This search looks for the strain along [100] under uniaxial stress at which the mean nearest-neighbour distance of Y2Sc3N5 (C2/m) equals 2.2448 Å, to within 0.0005 Å. All runs are done with PBEsol in Quantum ESPRESSO. A run can be set up at -3, -1.5, 0, +1.5 and +3 %, but not at any other setting.

The first run, at 0 %, gives 2.2433 Å. So far the result is too low. It is known that stretching a crystal usually moves its atoms apart. This points to +1.5 % as the next setting, which gives 2.2458 Å. Both 0 % and +1.5 % fall outside the tolerance, although the target of 2.2448 Å lies between their results. They are neighbours, so no setting remains between them. The nearest result is that of +1.5 %, 2.2458 Å. A straight line through the two results meets the target near +0.9 %.